To find where the volume per atom of KLaBrN (R3m) equals 25.6 Å³ within 0.1 Å³, we vary the biaxial strain in the (11-20) plane and calculate each setting with AM05 in SIESTA. We compute this quantity only at -0.8, 0, +0.8 and +1.6 %.

At 0 %, the calculation yields 25.3 Å³.
The value so far is too low. Since stretching a crystal usually gives it more volume, the next run uses +1.6 %, which gives 25.9 Å³.
A straight line through the last two runs reaches the target at about +0.80 %. The nearest available setting, +0.8 %, gives 25.6 Å³.
This result lies within the tolerance, and the search ends.